We sought the biaxial strain in the (0001) plane at which AlCuTe2 (P3m1) had a density of 5.484 g/cm³, within 0.010 g/cm³, and answered the question with PET-OMAD-S in UPET 0.3.1. Calculations could be performed at -3, -2, -1 and 0 %, and at these settings alone.

The search began at 0 %, where the value came out at 5.293 g/cm³. So far the result had been too low. It is known that stretching a crystal usually lowers its density. The search therefore moved to -1 %, and this gave 5.372 g/cm³. By a linear estimate through the last two points, the target lay at about -2.4 %. At -2 %, the nearest setting that could be used, the result was 5.446 g/cm³. Moving further in the same direction, to -3 %, gave 5.508 g/cm³, since the last step had not gone far enough. The search ended without success. Between the neighbouring settings -3 % and -2 % the result crossed the target of 5.484 g/cm³, but both values lay outside the tolerance. The nearer of the two was -3 %, at 5.508 g/cm³, and a straight line between them gave about -2.6 % for the target.

The runs described above are listed in the table below in the order in which they were carried out.

| strain (%) | density (g/cm³) |
|---|---|
| 0 | 5.293 |
| -1 | 5.372 |
| -2 | 5.446 |
| -3 | 5.508 |